Find, with PBEsol in Quantum ESPRESSO, the biaxial strain in the (0001) plane that gives AlInP2 (P3m1) a longitudinal speed of sound of 5.98 km/s within 0.01 km/s. Only the settings -4.5, -3, -1.5 and 0 % are available for runs.

Start at −4.5 %, which gives 6.05 km/s. With the extreme setting the value is too high, which leaves settings on one side only. −3 % comes next and gives 5.98 km/s. The result is close enough to 5.98 km/s, so the search is complete after two runs.